Which of 12 crystals that contain cadmium has a longitudinal speed of sound of 3.420 km/s, within 0.020 km/s? Runs with PET-OMat-S in UPET test one candidate at a time. Table: volume per atom for each candidate, from earlier calculations.

| candidate | volume per atom (Å³) |
|---|---|
| CdHgSeS (Pmm2) | 28.42 |
| ZnCdHgS3 (P3m1) | 24.35 |
| SrCdGe (P-6m2) | 28.35 |
| Cd3CoSeS3 (Amm2) | 24.85 |
| Cd5TeSe4 (I-4m2) | 31.13 |
| HgCdSe2 (P3m1) | 30.38 |
| MgZn3Cd4Te5Se3 (Pm) | 30.92 |
| ThLa2Cd3Ir3 (Amm2) | 23.24 |
| AlInCdTe2S2 (C2) | 30.41 |
| BeCd5Te4Se2 (P3m1) | 31.83 |
| Cd6Mo (Fm-3m) | 22.12 |
| ZnCdHgSe3 (C222_1) | 27.97 |

Earlier data on crystals that contain cadmium: volume per atom and longitudinal speed of sound mostly move in opposite directions. So a larger volume per atom points to a lower longitudinal speed of sound. This guides the selection.

1. Start with ZnCdHgS3. The run gives 3.905 km/s.
2. Too high. So the next candidate has a larger volume per atom. This is HgCdSe2, at 30.38 Å³. Result: 3.102 km/s.
3. A straight line through the last two results puts the target at a volume per atom of about 27.99 Å³. Of the candidates left, ZnCdHgSe3 comes nearest with 27.97 Å³, and it gives 3.417 km/s.

It meets the target of 3.420 km/s within the tolerance. The search stops after three runs.